The task is to determine the strain along [010] under uniaxial stress that brings the uniaxial stress of TaW2Mo (P2/m) to 3.1 GPa ± 0.3 GPa, by calculations with SevenNet-0 in SevenNet 0.13.0. Runs can be performed at -2, -1, +1 and +2 % and at no other settings.

At -1 %, the starting point, the result is -1.7 GPa.

The current result is too low, and more stretching needs more tensile stress. This points to +1 % as the next setting. The run there gives 1.4 GPa.

By a linear estimate from the two most recent runs, the target lies at about +2.1 %. At +2 %, the nearest available setting, the result is 2.9 GPa.

The search ends here, after three runs. The result is within the tolerance.